### Adjusting share of O replaced by F to reach a chosen lattice parameter c in TiSiO4 (Cmmm)

This workflow looks for the share of O replaced by F that brings the lattice parameter c of TiSiO4 (Cmmm) to 2.87 Å, allowing a deviation of 0.01 Å, and answers the question with PBE calculations in SIESTA. Runs are possible only at the following settings: 0, 6.25, 12.5 and 25 %.

The initial run is made at 6.25 % and returns 2.83 Å. The value lies below the target. Since one run alone does not reveal the direction, a second run is made at 0 %, which gives 2.82 Å. Drawing a straight line through the two most recent results puts the target near 31.2 %, so the next run uses the closest available setting, 25 %, and obtains 2.87 Å. The result is within the tolerance, so the workflow accepts it and stops the search.